This entry records a search among 11 gallium-doped crystals for one with a maximum gap near the Fermi level of 1.94 eV, within 0.10 eV. Candidates are calculated one after another with PBEsol, using VASP. The candidates and their distance to the site's neighbours, taken from earlier calculations, are shown below.

```
candidate   crystal structure                                                             defect  mean distance to neighbours (Å)
Si4SnC5                   R3m                                         Ga-doped, cell of 40 atoms                            1.999
CaMgC2O6                  R-3                                         Ga-doped, cell of 40 atoms                            1.758
Mg4ZnO5                  R-3m                                         Ga-doped, cell of 40 atoms                            2.139
Zn2Cd2SeS3                 Cm                                         Ga-doped, cell of 32 atoms                            2.422
Mg3MoN4                Pmn2_1                                         Ga-doped, cell of 32 atoms                            1.988
Mg2SiSnO6                  R3                                         Ga-doped, cell of 40 atoms                            1.996
GeSn3O8                  Cmmm                                         Ga-doped, cell of 24 atoms                            2.008
CdTe              zinc blende                                         Ga-doped, cell of 32 atoms                            2.776
Al2CdSe4                  I-4                                         Ga-doped, cell of 35 atoms                            2.423
SiGeO4                   Cmmm  Ga-doped, +1% biaxial strain in the (001) plane, cell of 24 atoms                            1.940
ZnGeO3                    R3c                                         Ga-doped, cell of 40 atoms                            1.947
```

For gallium-doped crystals, previous results suggest that the maximum gap near the Fermi level is mostly smaller when the distance to the site's neighbours is larger, and the candidates are chosen with this in mind.

The first calculation, for Ga-doped Mg2SiSnO6, gives a maximum gap near the Fermi level of 3.39 eV.

The value is above the target. The next candidate has a larger distance to the site's neighbours: Ga-doped Al2CdSe4, at 2.423 Å, which gives 1.97 eV.

This is the crystal being sought, so the search ends here.